### Finding the share of Sb replaced by P that gives Al5Sb4As (Cm) a target lattice parameter a

We search for the share of Sb replaced by P that sets the lattice parameter a of Al5Sb4As (Cm) to 6.991 Å within 0.030 Å. Each run uses PBEsol in VASP 6.6.1. Calculations are available only at 0, 37.5, 62.5, 75 and 100 %.

The first run, at 75 %, gives 6.910 Å. The first value is too low. To learn which way to move, we run at 100 %. This gives 6.744 Å. Fitting a straight line to the last two points gives roughly 63 %. The nearest setting we can use is 62.5 %. It returns 6.999 Å. With this result inside the tolerance, the search stops.

A complete list of runs, in order of execution, follows.

```
share replaced (%)  a (Å)
75                  6.910
100                 6.744
62.5                6.999
```